At which biaxial strain in the (001) plane does PtRu3 (Imm2) attain a mean nearest-neighbour distance of 2.6832 Å within 0.0020 Å? I address this question with r2SCAN in VASP. Calculations were feasible at 0, +0.75, +1.5 and +2.25 % and at no other setting.

A first calculation at +0.75 % results in 2.6687 Å.
At this point my result was too low. It is known that stretching a crystal usually moves its atoms apart, so the next setting I chose was +2.25 %, and it yielded 2.6947 Å.
A straight line through the last two runs reaches the target at about +1.59 %. The nearest available setting is +1.5 %, which gives 2.6826 Å.
This is close enough to 2.6832 Å to meet the tolerance, and I stopped there.